Using PBEsol in VASP 6.6.1, I searched for the share of K replaced by Cs at which K2PO3F (Pnma) has a lattice parameter b of 6.134 Å, with a tolerance of 0.020 Å. Because the available runs cover just 0, 50, 75 and 100 %, the question can only be answered to the resolution of these settings.

At 100 %, the first calculation gives 6.330 Å. The first run used the setting at one end of the available range, and the value it gave was too high. This meant that only the settings on one side of it were left to try, so the next run used 50 %, which gave 6.123 Å. As this falls within the tolerance, no further runs were needed. An interpolation between the runs suggests that exactly 6.134 Å corresponds to about 52.7 %.